Sought is the biaxial strain in the (001) plane at which Al4Co2RhRu (I4/mmm) has an in-plane stress of -6.8 GPa, within 0.7 GPa. Calculations with HSE06 in the unnamed code are used. The settings available for runs are limited to -1.5, -0.75, +0.75 and +1.5 %.

The first run, at -0.75 %, gives -3.4 GPa. It is known that more stretching needs more tensile stress. With the current value too high, -1.5 % was therefore chosen next, and -7.1 GPa was obtained. This is within the tolerance, and the search ends. From interpolation between the runs, about -1.439 % would give exactly -6.8 GPa.